Calculations with PBEsol in Quantum ESPRESSO are used to find out at which biaxial strain in the (0001) plane the phonon-limited electron mobility at 300 K in the strained plane of GaAlN2 (P3m1) equals 919.5 cm²/(V s), within 10.0 cm²/(V s). Mobilities combine HSE06 bands (VASP) with GGA electron–phonon couplings (Quantum ESPRESSO). Only the following settings are available for runs: -2.4, -1.2, 0, +1.2 and +2.4 %.

Starting at 0 %, we find 1135.8 cm²/(V s).

The first value lies above the target. To learn which way to move, we add a run at −2.4 %, giving 918.9 cm²/(V s).

That is within the tolerance, and the search is complete.

If we interpolate between the runs, we find that 919.5 cm²/(V s) itself would be reached near −2.39 %.